The task is to find, among 11 crystals that contain antimony, a crystal with a band gap of 0.926 eV to within 0.050 eV. Each candidate is calculated in turn with HSE06@PBE in GPAW. Before these calculations, the structures had been relaxed with PBEsol.

The table below gives the known mean atomic mass of each candidate.

| candidate | structure | mean atomic mass (u) |
|---|---|---|
| B2SbAs | R3m | 54.58 |
| Ga3SbAsP | Imm2 | 72.80 |
| Al2GaSbP2 | Cm | 51.23 |
| Al2GaSb3 | Cm | 81.49 |
| Zn3AuSbO6 | R-3c | 55.53 |
| K3TaSb2O9 | Cmmm | 45.72 |
| AlIn4SbAs5P | Cm | 84.47 |
| Ga5Sb4P | I-4 | 86.66 |
| LiSbTe2 | P-3m1 | 95.97 |
| Na2SbPN4 | I-4 | 31.84 |
| AlGaSbAs | I2_12_12_1 | 73.35 |

Among crystals that contain antimony, a higher mean atomic mass has mostly gone with a smaller band gap in earlier results, which helped direct the search. Starting with Ga5Sb4P, the calculated band gap is 1.020 eV. To bring the result down, we choose a crystal with a higher mean atomic mass, LiSbTe2 at 95.97 u, which gives 0.960 eV. The search thus ends with this crystal as the one that was sought.